This page tracks a search through 12 point defects in crystals that contain nitrogen for a change in volume per atom of 2.38 % within 0.10 %, with each candidate calculated separately in VASP at the PBEsol level.

For each candidate, the distance to the site's neighbours is known from earlier work, and the table below summarises it.

<table>
<tr><th>candidate</th><th>crystal structure</th><th>defect</th><th>mean distance to neighbours (Å)</th></tr>
<tr><td>Ta2Nb2P3N</td><td>C2</td><td>16.7% Si</td><td>2.467</td></tr>
<tr><td>Al2InN3</td><td>P6_3mc</td><td>C-doped, cell of 36 atoms</td><td>2.059</td></tr>
<tr><td>ZnN2O6</td><td>Pa-3</td><td>Al-doped, cell of 36 atoms</td><td>1.904</td></tr>
<tr><td>HfGe5N8</td><td>I-4</td><td>Al-doped, cell of 28 atoms</td><td>1.912</td></tr>
<tr><td>TiMoN</td><td>P3m1</td><td>O-doped, cell of 27 atoms</td><td>2.110</td></tr>
<tr><td>YIn3N4</td><td>Pm-3m</td><td>C-doped, cell of 32 atoms</td><td>2.365</td></tr>
<tr><td>Al2In2AsN3</td><td>Pm</td><td>Te-doped, cell of 32 atoms</td><td>2.636</td></tr>
<tr><td>ScInN2</td><td>P3m1</td><td>11.1% Ti</td><td>1.937</td></tr>
<tr><td>NbN</td><td>WC type</td><td>Cl-doped, cell of 36 atoms</td><td>2.335</td></tr>
<tr><td>SrSi6N8</td><td>Imm2</td><td>C-doped, cell of 30 atoms</td><td>1.811</td></tr>
<tr><td>BaNa2BrN</td><td>P4/mmm</td><td>12.5% Cd</td><td>2.079</td></tr>
<tr><td>Sr3CrN3</td><td>P6_3/m</td><td>Fe-doped, cell of 28 atoms</td><td>1.738</td></tr>
</table>

Among point defects in crystals that contain nitrogen, a larger distance to the site's neighbours has mostly gone together with a larger change in volume per atom in earlier results. We use this to choose the next candidate.

The search begins with BaNa2BrN with 12.5% Cd, at 0.33 %. Below target. A candidate with a larger distance to the site's neighbours is taken: Ta2Nb2P3N with 16.7% Si, distance to the site's neighbours = 2.467 Å, giving 0.96 %. Below target. The next choice is Te-doped Al2In2AsN3, with a larger distance to the site's neighbours of 2.636 Å. Its result is 2.32 %. This crystal therefore fulfils the search, which ends after three runs.